The aim is to find, among 13 crystals of space group I4/mmm, a crystal whose mean nearest-neighbour distance is within 0.020 Å of 2.318 Å. Each candidate is calculated in turn with LDA in SIESTA.

The mean atomic mass of each candidate is already known:

```
candidate  mean atomic mass (u)
HfCo2Si2                  70.51
Zr2Au                    126.47
Cu2Ir                    106.44
FeP                       43.41
V2O5                      25.98
SrSe2                     81.85
LiPt8                    174.18
Cs2FeCl4                  66.21
GaSe                      74.35
Ba2NbO4                   61.65
TiAl3                     32.20
ZrF2                      43.07
CoNi2Sn6                  98.73
```

The choice uses the trend found earlier for crystals of space group I4/mmm: a higher mean atomic mass mostly comes with a larger mean nearest-neighbour distance.

We start with SrSe2, whose mean nearest-neighbour distance comes out as 2.706 Å.

A lower mean atomic mass should lower the result, so V2O5 (25.98 u) is calculated next, giving 1.761 Å.

A straight line through the last two results puts the target at a mean atomic mass of about 58.91 u. Of those left, Ba2NbO4 (61.65 u) comes nearest and gives 2.199 Å.

The straight line through the last two results reaches the target near a mean atomic mass of 71.34 u. The nearest candidate left is HfCo2Si2 (70.51 u), with 2.326 Å.

The search therefore ends here, with this crystal as the one sought.